The biaxial strain in the (100) plane at which the minimum optical phonon frequency of MgCuP (Pnma) reaches 66.42 cm⁻¹, within 0.60 cm⁻¹, is determined from calculations with SevenNet-l3i5 in SevenNet 0.13.0. Only the settings -1, 0, +1 and +2 % could be sampled in the runs.

A first run at +2 % gives 62.11 cm⁻¹. A value that was too low was obtained at the extreme setting used first, so that only one side of the range was left to be searched. The calculation with 0 % gave 70.91 cm⁻¹. The last two runs define a straight line that meets the target near +1.0 %. The closest setting that can be used is +1 %, which gives 66.64 cm⁻¹. The result therefore agrees with the target of 66.42 cm⁻¹ within the tolerance, so no further runs were made. In total, three runs were required.